Which of 11 films that contain cadmium has a work function of 4.650 eV, within 0.050 eV? To answer this, the candidates are calculated one at a time with PBEsol in VASP. The table below lists the mean nearest-neighbour distance of each candidate. These values come from earlier calculations.

| candidate | crystal structure | film | mean nearest-neighbour distance (Å) |
|---|---|---|---|
| Cd2Sn(001) | – | 7 Å, Cd at the surface | 3.15 |
| CaLa2ScCd4(110) | – | 11 Å, Sc at the surface | 3.13 |
| In2Cd(001) | C2/m | 15.2 Å | 3.11 |
| CdGeP2(11-20) | R3m | 6.0 Å | 2.33 |
| Nb3Cd2(001) | – | 8 Å, Cd at the surface | 2.86 |
| CdAgSb(110) | half-Heusler | 4.6 Å | 2.73 |
| ScAlCdAg(110) | F-43m | 9.4 Å | 2.83 |
| Mg10Zn3Cd2O15(100) | – | 13 Å, Cd at the surface | 2.07 |
| Cd3Au3Ge2Sn4(10-10) | – | 12 Å, Ge at the surface | 2.74 |
| ZnCdNiSn(11-20) | P3m1 | 4.2 Å | 2.48 |
| Cd3Ni(111) | Cu3Au type | 7.1 Å | 2.78 |

Earlier work on films that contain cadmium gives a rule. A larger mean nearest-neighbour distance mostly means a smaller work function. The search follows this rule.

The first calculation is for Nb3Cd2(001). Its work function is 4.190 eV.

This lies below the target. A crystal with a smaller mean nearest-neighbour distance is tried next: ZnCdNiSn(11-20), at 2.48 Å. The result is 4.309 eV.

Since this is too low, CdGeP2(11-20) is chosen next. Its mean nearest-neighbour distance, 2.33 Å, is smaller. It gives 5.211 eV.

The search ended without a match. From the results so far and the search rule, the wanted crystal should have a mean nearest-neighbour distance between 2.33 Å and 2.48 Å. None of the untried candidates lies in that range. The closest result was that of ZnCdNiSn(11-20), with 4.309 eV.